Here the share of W replaced by Ta is varied until the calculated density of WSiGe (Cm) lies within 0.05 g/cm³ of 10.53 g/cm³. All runs use MACE-MPA-0 in MACE. Calculations are limited to a fixed set of settings, namely 0, 25, 50, 75 and 100 %.

Starting at 100 %, the workflow obtains 10.03 g/cm³.
With the starting setting at the edge of what is available and its result below the target, the search can only proceed in one direction. It moves to 75 %, where the calculation returns 10.29 g/cm³.
A linear estimate based on the last two runs gives about 52 %, and the run at the nearest available setting, 50 %, results in 10.53 g/cm³.
This meets the target within the allowed tolerance, and the search ends with three runs in total.

Each run mentioned above appears in the table below, listed in the order of execution.

| share replaced (%) | density (g/cm³) |
|---|---|
| 100 | 10.03 |
| 75 | 10.29 |
| 50 | 10.53 |